Which thickness of a film with (100) faces brings the electron affinity of Li2CdSiO4 (C2/m) to 0.570 eV, within 0.008 eV? r2SCAN calculations in VASP are made at several settings to find out. The crystal structures were relaxed beforehand with PBEsol. Runs are available only at 4.8, 9.6, 14.4 and 19.2 Å.

At 14.4 Å, the first result is 0.542 eV.

With the result too low and only one run so far, a second is made at 19.2 Å: 0.527 eV.

The value moved away from the target. A run at 9.6 Å, in the opposite direction, gives 0.571 eV.

The value is close enough to the target, so no further run is needed. The search took three runs.

All runs are listed below in the order in which they were carried out.

```
thickness (Å)  electron affinity (eV)
14.4                            0.542
19.2                            0.527
9.6                             0.571
```